We want to find the strain along [100] under uniaxial stress at which HgCdTe2 (P-4m2) has a volume per atom of 35.439 Å³, with a tolerance of 0.020 Å³. To do this, we run PET-MAD-S 1.6 calculations in UPET 0.3.1 at several settings. The available settings are -2, -1, 0, +1 and +2 %. Any answer therefore has to be one of these values.

At +2 %, the starting point, the calculation yields 35.548 Å³. The result so far is too high. Since stretching a crystal usually gives it more volume, the next setting should lie on the side that corrects this, so we ran 0 %, which gave 35.349 Å³. A straight line through the last two runs reaches the target at about +0.9 %. The nearest available setting is +1 %, which gives 35.442 Å³. This meets the target within the tolerance, and the search stops here. All together, three runs were made.

The table below lists every run described above, in the order in which it was made.

```
strain (%)	volume per atom (Å³)
2	35.548
0	35.349
1	35.442
```